**Tuning the mean nearest-neighbour distance of Al5AgS8 (F-43m) by pressure**

At which pressure does the mean nearest-neighbour distance of Al5AgS8 (F-43m) come to 2.314 Å, within 0.004 Å? I used PBE+D3(BJ) calculations in VASP 6.6.1 to find out. Only the settings 0, 3, 6, 9 and 12 GPa are open to calculation here.

The first run, at 12 GPa, gives 2.264 Å. The current value is too low. From physics, pressure usually brings the atoms closer together. The next setting is therefore 9 GPa, and there the value is 2.279 Å. Drawing a straight line through the last two points puts the target at about 2.0 GPa. At 3 GPa, the closest available setting, the result is 2.314 Å. I accepted this value, since it lies within the tolerance, and made no further runs.